Among 11 crystals of space group I-4m2, which one reaches a minimum direct gap of 0.8 eV within 0.1 eV? r2SCAN+rVV10 calculations in VASP test one candidate at a time.

The table lists the known mean atomic mass of every candidate.

```
candidate  mean atomic mass (u)
Al3As2P                    43.6
Ge2CO2                     37.9
ZrHfGe2O8                  45.2
Ga3SbAs2                   80.1
YTaO4                      55.6
Si2CO2                     20.0
ZrTiGe2O8                  34.4
Sc2GeTe4                   96.1
Cd5Te3Se2                 110.3
Ga3SbP2                    65.5
Sn2CO2                     56.3
```

For crystals of space group I-4m2, earlier results link a higher mean atomic mass to a smaller minimum direct gap in most cases. The choice of the next candidate follows this trend.

1. Starting with Sc2GeTe4, the result is 0.5 eV.
2. To raise the result, a crystal with a lower mean atomic mass is taken: Ga3SbAs2 (80.1 u). Its result is 0.5 eV.
3. This is too low, so the next candidate has a lower mean atomic mass: Ga3SbP2, at 65.5 u. It gives 0.8 eV.

Its result meets the target of 0.8 eV within the tolerance, and the search among the crystals ends.